Progress report: searching crystals of two elements for a chosen density

This search covers 17 crystals of two elements. The aim is a density of 15.8 g/cm³, with a tolerance of 0.4 g/cm³, and the density is computed with PBE in VASP 6.6.1 for one candidate at a time.

For each candidate we already know the mean atomic mass, as shown below.

```json
[
  {"candidate": "Fe2Rh (P6/mmm)", "mean atomic mass (u)": 71.53},
  {"candidate": "GaAs (Pmma)", "mean atomic mass (u)": 72.32},
  {"candidate": "InAs5 (P6/mmm)", "mean atomic mass (u)": 81.57},
  {"candidate": "Al6N (P4/mmm)", "mean atomic mass (u)": 25.13},
  {"candidate": "Cd2S (P4/mmm)", "mean atomic mass (u)": 85.63},
  {"candidate": "Ti3Ta5 (Amm2)", "mean atomic mass (u)": 131.04},
  {"candidate": "Li3H8 (P-3m1)", "mean atomic mass (u)": 2.63},
  {"candidate": "PdTe3 (Cu3Au type)", "mean atomic mass (u)": 122.30},
  {"candidate": "TiC2 (Cmcm)", "mean atomic mass (u)": 23.96},
  {"candidate": "HfGe3 (Pmmn)", "mean atomic mass (u)": 99.09},
  {"candidate": "Ga3Se (I4/mmm)", "mean atomic mass (u)": 72.03},
  {"candidate": "CdCl3 (Pm-3n)", "mean atomic mass (u)": 54.69},
  {"candidate": "Os3H8 (Pm-3m)", "mean atomic mass (u)": 52.61},
  {"candidate": "Cs3Pt (Cu3Au type)", "mean atomic mass (u)": 148.45},
  {"candidate": "Be2Cd (rutile)", "mean atomic mass (u)": 43.48},
  {"candidate": "SrOs3 (Cu3Au type)", "mean atomic mass (u)": 164.58},
  {"candidate": "TaMo4 (P4/mmm)", "mean atomic mass (u)": 112.95}
]
```

Within crystals of two elements, earlier results link a higher mean atomic mass to a higher density in most cases. This relation shapes the choice of candidates. The first candidate is Ti3Ta5, and its density comes out as 12.1 g/cm³. The result is below the target, which points to a crystal with a higher mean atomic mass. Next is SrOs3 (164.58 u), giving 15.5 g/cm³. The result lies close enough to 15.8 g/cm³, which makes this crystal the one we wanted. The search ended after two runs.